Sifting through crystals that contain titanium in pursuit of a given shear modulus

Among 9 crystals that contain titanium, is there one whose shear modulus comes to 157.3 GPa, within 4.0 GPa? The shear modulus of each candidate is worked out in turn, using PET-OMAD-S in UPET.

Here are the candidates alongside their formation energy, as found in earlier calculations.

\begin{tabular}{lrr}
\hline
candidate & structure & formation energy (eV/atom) \\
\hline
HfTi2N3 & P-3m1 & -1.9342 \\
HfTiSi4 & P2/c & -0.6255 \\
HfTiN2 & P-6m2 & -1.8575 \\
Ti2ZnCuSi4 & P-4m2 & -0.5027 \\
Hf2TiC3 & P-3m1 & -0.9490 \\
Ti4PdPt3SiSn3 & R3m & -0.8151 \\
ZrTiN2 & P4/mmm & -1.8932 \\
Ti5Mo2C3N4 & Imm2 & -1.2207 \\
Ti2Al5W & P4/mmm & -0.2610 \\
\hline
\end{tabular}

Among crystals that contain titanium, a higher formation energy has usually gone together with a lower shear modulus. That pattern steers the search. Beginning with Ti2ZnCuSi4, we obtain a shear modulus of 82.9 GPa. Too low, so we turn to a lower formation energy, choosing ZrTiN2 (−1.8932 eV/atom), which gives 145.3 GPa. To bring the value up, the next choice has a lower formation energy: HfTi2N3, at −1.9342 eV/atom, giving 154.7 GPa. This crystal is the one the search set out to find.